# Search over strain along [11-20] under uniaxial stress for a wanted volume per atom of Nb4VC2N3 (P-6m2)

For Nb4VC2N3 (P-6m2), the strain along [11-20] under uniaxial stress was sought at which the volume per atom equalled 10.447 Å³ to within 0.008 Å³. The runs used PBEsol in VASP. Runs were possible only at the following settings: -2.25, -1.5, -0.75 and 0 %.

At 0 %, the first run gave 10.464 Å³. At this point the result was too high. It is known that stretching a crystal usually gives it more volume. The search therefore moved to −1.5 %, which gave 10.381 Å³.

Since the target fell between the values at −1.5 % and 0 %, −0.75 % was chosen next. It gave 10.422 Å³. The target of 10.447 Å³ fell between the results of −0.75 % and 0 %, two neighbouring settings, and neither result was within the tolerance. The search therefore ended without a match. Of the two, 0 % came closest, with 10.464 Å³. Interpolating linearly between the two results gave an estimate of about −0.30 % for the target.